From a pool of 12 crystals that contain titanium, one candidate at a time is calculated with r2SCAN+D3(BJ) in the unnamed code, with the goal of finding a volume per atom of 11.55 Å³ to within 0.50 Å³. The mean atomic mass, already known for every candidate, is listed below.

| candidate | mean atomic mass (u) |
|---|---|
| TiSe2 (R3m) | 68.6 |
| TiGe2 (Immm) | 64.4 |
| TiS3 (P2_1/m) | 36.0 |
| Hf2TiSe4S2 (C2/m) | 87.2 |
| Ti4Te3Se5 (Pm) | 80.8 |
| SrTiO3 (cubic perovskite) | 36.7 |
| HfTi2CN2 (I4/mmm) | 52.4 |
| ZrTiZn2O6 (C2/m) | 36.6 |
| Ti2CuRu (P4mm) | 65.1 |
| SrCaTi2O6 (I-42m) | 31.9 |
| TiAlCu2 (Heusler) | 50.5 |
| Ti3ReS8 (Pmm2) | 48.9 |

The choice of candidates is guided by the observation, from earlier results for crystals that contain titanium, that a higher mean atomic mass tends to coincide with a larger volume per atom.

TiS3 is calculated first and gives 18.41 Å³. With the value too high, a lower mean atomic mass is sought, and SrCaTi2O6 (31.9 u) is selected. It returns 11.44 Å³. The target is reproduced within the tolerance, and this crystal is accordingly selected.